A target maximum zone-centre phonon frequency without LO shift among crystals of space group R3m

Which of 11 crystals of space group R3m has a maximum zone-centre phonon frequency without LO shift of 962.2 cm⁻¹, within 30.0 cm⁻¹? We calculate the maximum zone-centre phonon frequency without LO shift candidate by candidate with PBEsol+D3 in SIESTA 5.4.2.

For each candidate, the mean nearest-neighbour distance is known from earlier calculations. The table lists these values.

| candidate | mean nearest-neighbour distance (Å) |
|---|---|
| Ga2SeS | 2.403 |
| InBiTeSe2 | 2.850 |
| InAlSb2 | 2.702 |
| InSbTeSe2 | 2.823 |
| ZnSiN2 | 1.776 |
| GaSbTeSe2 | 2.741 |
| InSe | 2.657 |
| GaAlAs2 | 2.457 |
| BiSbTe3 | 3.067 |
| SiPbCS | 2.039 |
| MgZnSe2 | 2.473 |

Among crystals of space group R3m, a larger mean nearest-neighbour distance has mostly gone together with a lower maximum zone-centre phonon frequency without LO shift in earlier results, and the search makes use of this. Candidate one is InBiTeSe2, which yields 177.0 cm⁻¹. To raise the result, we pick ZnSiN2, whose mean nearest-neighbour distance is smaller at 1.776 Å. The calculation gives 1017.9 cm⁻¹. This is too high, so we take a crystal with a larger mean nearest-neighbour distance next: SiPbCS, whose mean nearest-neighbour distance is 2.039 Å. It gives 966.7 cm⁻¹. This crystal is the one the search looks for, and the search ends after three runs.